**Selection of a crystal with a target substitution energy from gold-doped crystals**

The question addressed here is which of 14 gold-doped crystals has a substitution energy of 6.158 eV, within 0.300 eV. The substitution energy is calculated with MACE-MPA-0 in MACE 0.3.16, one candidate at a time. Earlier calculations provide the distance to the site's neighbours for each candidate, as given in the following table.

```
candidate	crystal structure	defect	mean distance to neighbours (Å)
Ni2Ge	P6_3/mmc	Au-doped, cell of 36 atoms	2.7091
Cu3Pd	Cu3Au type	Au-doped, cell of 32 atoms	2.6610
CoSi2	fluorite	Au-doped, cell of 24 atoms	2.5446
CaMgF4	I4_1md	Au-doped, cell of 24 atoms	2.3065
Al3Co	P4/mmm	Au-doped, cell of 32 atoms	2.6808
BeTeO4	I-4	Au-doped, cell of 30 atoms	2.0390
AlAg	P3m1	Au-doped, cell of 32 atoms	2.9466
TiAl4Cu	I4/mmm	Au-doped, cell of 24 atoms	2.7295
Ru	fcc	Au-doped, cell of 27 atoms	2.7751
TaAl3	Cu3Au type	Au-doped, cell of 32 atoms	2.8642
Co	hcp	Au-doped, cell of 36 atoms	2.5759
ZnCuAgSnTe4	I-4	Au-doped, cell of 40 atoms	2.7472
TaCo2	cubic Laves	Au-doped, cell of 24 atoms	2.4994
HfNi2Si2	I4/mmm	Au-doped, cell of 25 atoms	2.4338
```

The choice is guided by earlier results for gold-doped crystals, in which those with a larger distance to the site's neighbours mostly have a lower substitution energy.

1. Starting with Au-doped Cu3Pd, the calculation gives a substitution energy of 0.274 eV.
2. The result lies below the target. Moving to a smaller distance to the site's neighbours, the next candidate is Au-doped BeTeO4, at 2.0390 Å, and it gives 6.131 eV.

Au-doped BeTeO4 meets the target with 6.131 eV, after two runs.